Screening films with (100) faces by electron affinity

Which of 13 films with (100) faces has an electron affinity of 3.0 eV, to within 0.1 eV? The electron affinity is calculated for one candidate at a time, with HSE06@PBE in GPAW 26.7.0. Structural relaxation was done beforehand, with PBEsol. The following table gives the band gap for each candidate, as found in earlier calculations.

```
candidate        crystal structure                    film  band gap (eV)
CdHgS2(100)                 Pmn2_1                   4.2 Å           2.78
Ga3As2P(100)                 I-4m2                   5.9 Å           0.79
AlGaInAs3(100)                   –  8 Å, As at the surface           1.61
ZrO2(100)                   Pca2_1                   7.9 Å           5.50
Sr2Ca2SiGe(100)             Pmn2_1                   9.8 Å           0.59
ZnSiO3(100)                   C2/m                  11.8 Å           3.31
LaTaO4(100)                  I-4m2                   4.0 Å           5.78
YAlO3(100)                    Pnma                   5.3 Å           4.85
Si2CN4(100)                   Aea2                  13.8 Å           5.16
Ga2InAs2P(100)                Imm2                   8.1 Å           1.69
GaIn2P3(100)                 I-4m2                   4.0 Å           2.27
NaBiS2(100)                   Fdd2                   9.9 Å           1.39
AlGa4N5(100)                   I-4                  14.1 Å           0.77
```

To guide the choice, we rely on earlier results for films with (100) faces: where the band gap is larger, the electron affinity is mostly smaller.

1. For CdHgS2(100), the first candidate, the calculated electron affinity is 3.7 eV.
2. Since the value is too high, we try ZnSiO3(100), whose band gap is larger at 3.31 eV. The result is 4.5 eV.
3. The result for ZnSiO3(100) moved away from the target, against the rule of thumb, so the band gap is not all that matters. The search continues. To bring the value down, we pick a crystal with a larger band gap: ZrO2(100), at 5.50 eV. This gives 3.0 eV.

As this falls within the tolerance, the search ends with this crystal, after three runs in total.